# Maximum zone-centre phonon frequency without LO shift across crystals that contain boron: search for a target value

I wanted to find which of 11 crystals that contain boron has a maximum zone-centre phonon frequency without LO shift of 1076.33 cm⁻¹, within 30.00 cm⁻¹, calculating the maximum zone-centre phonon frequency without LO shift for one candidate at a time with PBEsol in the unnamed code.

From earlier calculations I already have the mean nearest-neighbour distance for every candidate, as shown in the following table.

```
candidate,structure,mean nearest-neighbour distance (Å)
ThB6,Pm-3m,1.811
ZrHfSiB,P4/mmm,2.542
TaB,rock salt,2.280
AlCu2BS4,I-4,2.061
HfVB2,P4/mmm,2.258
TaB2,P6_3/mmc,1.951
B3SbAsP,Cm,2.022
HfTiB2,Pmn2_1,2.121
In2BAs3,Imm2,2.272
CrBO3,R-3c,1.502
AlB5Sb6,P3m1,2.291
```

Earlier results for crystals that contain boron link the two properties: a larger mean nearest-neighbour distance mostly means a lower maximum zone-centre phonon frequency without LO shift. I pick the candidate accordingly.

My first calculation was for ZrHfSiB. It gave 450.67 cm⁻¹. The result is below the target. Next came TaB2, with a smaller mean nearest-neighbour distance of 1.951 Å, which gave 894.67 cm⁻¹. A straight line through the last two results puts the target at a mean nearest-neighbour distance of about 1.709 Å. Of the remaining candidates, ThB6 comes nearest (1.811 Å), and it gave 1356.22 cm⁻¹. None of the candidates met the target of 1076.33 cm⁻¹. From the search rule and the results of three runs, I expect the wanted crystal to have a mean nearest-neighbour distance between 1.811 Å and 1.951 Å. No untried candidate lies in that interval. My closest result is 894.67 cm⁻¹, for TaB2.